## Locating the pressure at which AlInAsP (Pmm2) attains a target mean nearest-neighbour distance

Calculations with PBE, performed in VASP 6.6.1, are used to determine the pressure at which the mean nearest-neighbour distance of AlInAsP (Pmm2) equals 2.457 Å to within 0.001 Å. Calculations are available only at the following settings: 0, 0.5, 1 and 1.5 GPa.

The search begins at 0 GPa, where the result is 2.476 Å. So far the value is too high. It is known that pressure usually brings the atoms closer together. The search therefore moves to 0.5 GPa, and the result is 2.470 Å.

Drawing a straight line through the two most recent points, one expects the target at roughly 1.58 GPa. The run at 1.5 GPa, the nearest available setting, gives 2.457 Å. The result lies within the tolerance, so the search is concluded.